The question was at which share of F replaced by H the volume per atom of NaF (rock salt) reached 13.2 Å³, within 0.1 Å³. It was answered with rev-vdW-DF2 calculations in CP2K. Runs were available for 0, 25, 50, 75 and 100 %, and only for these.

At 100 %, the starting point, the result was 13.5 Å³. Next came 75 %, which gave 13.2 Å³. It was chosen because the first run, made at an extreme setting, had given a value that was too high, leaving settings on one side only. The result lay within the tolerance of the target, so no further runs were made.